The target is a density of 7.34 g/cm³ for Ba2LaTaO6 (C2/m), with an accepted deviation of 0.03 g/cm³. The required pressure is found from a series of PBEsol calculations in SIESTA. Runs are possible at the following settings only: 0, 2.5, 5 and 10 GPa.

The first run is made at 0 GPa and gives 7.18 g/cm³.

Because pressure raises the density and the current value is too low, 5 GPa is chosen for the next run. It yields 7.44 g/cm³.

The last two runs are joined by a straight line, which meets the target at roughly 3.1 GPa. A run at 2.5 GPa, the nearest available setting, yields 7.32 g/cm³.

The target is thereby met within the tolerance, so no further runs are made.